The aim is to identify, from 11 crystals of three elements, a crystal whose band gap equals 1.56 eV with a tolerance of 0.10 eV. Candidates are calculated one after another with LDA in GPAW. Previously computed values of the formation energy are collected for all candidates in the following table.

```
candidate          formation energy (eV/atom)
Al3GaP4 (P-43m)                         −0.55
GaInS2 (P6_3mc)                         −0.64
HfPbO3 (R3m)                            −2.83
TiCo2Sn (Heusler)                       −0.45
HfPbS3 (Pnma)                           −1.27
Ga2PN (P3m1)                            −0.27
ScInN2 (Pna2_1)                         −1.06
Na4BrCl3 (Pmmm)                         −1.80
HfNi2Sn (Heusler)                       −0.56
Ta2VC3 (Immm)                           −0.60
ScAlN2 (P-6m2)                          −1.74
```

For crystals of three elements, earlier data suggest that the band gap is mostly smaller where the formation energy is higher, which is used to direct the search.

1. The first candidate, TiCo2Sn, gives a band gap of 0.00 eV.
2. The result is below the target, so HfPbS3, with a lower formation energy of −1.27 eV/atom, is calculated next and gives 0.96 eV.
3. A straight line through the last two results places the target at a formation energy of about −1.78 eV/atom. Of the remaining candidates, Na4BrCl3 (−1.80 eV/atom) comes closest and gives 3.34 eV.
4. With the value too high, a higher formation energy is sought, and ScAlN2 (−1.74 eV/atom) is selected. It returns 1.61 eV.

As this matches the target within the tolerance, the crystal sought has been found and the search terminates.